The task is to find the strain along [001] under uniaxial stress that brings the density of BaTiO3 (P4mm) to 5.80 g/cm³, within 0.01 g/cm³. Each run is a calculation with SevenNet-0 in SevenNet 0.13.0. Only the settings -4.5, -3, -1.5 and 0 % can be computed. Values between them are not available.

The first run, at 0 %, gives 5.70 g/cm³. So far the result is too low. It is known that stretching a crystal usually lowers its density. The search therefore moves to -3 %. The value there is 5.80 g/cm³. That value falls within the tolerance, and the search stops here.